A target formation energy among crystals that contain tungsten

Here the task is to find, among 10 crystals that contain tungsten, a crystal whose formation energy is -0.77 eV/atom, with a tolerance of 0.10 eV/atom. Each candidate is calculated separately with r2SCAN, running the unnamed code.

Here is the mean nearest-neighbour distance of each candidate, as found in earlier calculations.

```
candidate,mean nearest-neighbour distance (Å)
HfWO5 (Amm2),1.90
TaW5CN5 (P3m1),2.11
TaNb2WO8 (P-1),1.99
AlWN2 (P3m1),1.89
MgZn2WO6 (I4/m),1.96
ZrW2 (cubic Laves),2.85
Ta2RuW (Heusler),2.76
CrW3O12 (Pmm2),1.77
Cr5W2 (C2/m),2.50
AlWC2 (P3m1),1.97
```

Earlier results for crystals that contain tungsten show that those with a larger mean nearest-neighbour distance mostly have a higher formation energy. I use this to guide my choice.

Starting with ZrW2, I get -0.14 eV/atom. That is too high, so I turn to a crystal with a smaller mean nearest-neighbour distance: Ta2RuW, at 2.76 Å. It gives -0.32 eV/atom. A linear estimate from the last two runs gives a mean nearest-neighbour distance of about 2.53 Å. The closest candidate still available is Cr5W2, at 2.50 Å, and it comes out at 0.29 eV/atom. The rule of thumb does not hold for Cr5W2, whose result moved away from the target. Evidently the mean nearest-neighbour distance is not everything. The search goes on. Since the value lies above the target, I choose a crystal with a smaller mean nearest-neighbour distance. This is TaW5CN5 (2.11 Å), which gives -0.02 eV/atom. The result is too high. The next candidate should have a smaller mean nearest-neighbour distance, so I take AlWN2, with 1.89 Å, and obtain -0.73 eV/atom. The result lies within the tolerance of the target, which makes this the crystal I wanted.